We want to find, among 13 crystals that contain hafnium, one whose maximum zone-centre phonon frequency without LO shift is 249.02 cm⁻¹ to within 6.00 cm⁻¹. Each candidate is calculated in turn with rev-vdW-DF2 in VASP. We begin from the volume per atom of each candidate, known from earlier calculations and shown in the table below.

\begin{tabular}{lrr}
\hline
candidate & structure & volume per atom (Å³) \\
\hline
HfS2 & CdI2 type & 22.0 \\
HfPtSe2S2 & Pm & 21.6 \\
HfS2 & P6\_3/mmc & 21.9 \\
Hf2Si2SeS & P4mm & 17.3 \\
HfSnSe4 & P-3m1 & 25.7 \\
HfH2 & I4/mmm & 8.6 \\
Hf2Se3S & P3m1 & 24.1 \\
HfTiS4 & P-3m1 & 20.4 \\
HfTe2 & P6\_3/mmc & 30.3 \\
HfPtSe2S2 & P3m1 & 21.8 \\
HfPtSi & half-Heusler & 18.7 \\
HfSnSe2S2 & P-3m1 & 23.9 \\
HfSe2 & CdI2 type & 24.8 \\
\hline
\end{tabular}

Earlier results help here. Among crystals that contain hafnium, those whose volume per atom is larger mostly have a maximum zone-centre phonon frequency without LO shift that is lower, and this guides the choice.

The first candidate is HfTe2, and its maximum zone-centre phonon frequency without LO shift comes out as 183.27 cm⁻¹.

This is too low, so we turn to a crystal with a smaller volume per atom: HfSnSe4, with 25.7 Å³. It gives 252.61 cm⁻¹.

It matches the target of 249.02 cm⁻¹, and the search stops with this crystal.